Search over biaxial strain in the (001) plane for a chosen in-plane stress of Sr3Ru2SnO9 (Cmmm)

This search sought the biaxial strain in the (001) plane giving Sr3Ru2SnO9 (Cmmm) an in-plane stress of 1.936 GPa, within 0.400 GPa. All runs used MACE-MPA-0 with MACE. Runs were possible only at -1.5, -0.75, +0.75 and +1.5 %.

At -1.5 %, the first run gave -4.163 GPa. The value so far was too low. Since more stretching needs more tensile stress, the next run used -0.75 %, which gave -1.988 GPa. The last two results, joined by a straight line, pointed to about +0.60 %. The nearest setting was +0.75 %, which gave 1.812 GPa. This was within the tolerance, and the search for 1.936 GPa ended after three runs.